Finding the biaxial strain in the (001) plane that gives Hg7Te5SeS (Cm) the wanted volume per atom

Let's find which biaxial strain in the (001) plane brings the volume per atom of Hg7Te5SeS (Cm) to 31.90 Å³, within 0.04 Å³. The calculations use LDA in VASP. We can only run the calculation at a fixed set of settings, namely -0.75, 0, +0.75 and +1.5 %.

At 0 %, the first calculation comes out at 31.38 Å³. The current value is too low. It is known that stretching a crystal usually gives it more volume. Following that, the next setting is +0.75 %, with a result of 31.63 Å³. A straight line through the last two results hits the target at roughly +1.56 %. The nearest setting to that is +1.5 %, which gives 31.88 Å³. So the result falls within the tolerance, and the search is finished after three runs.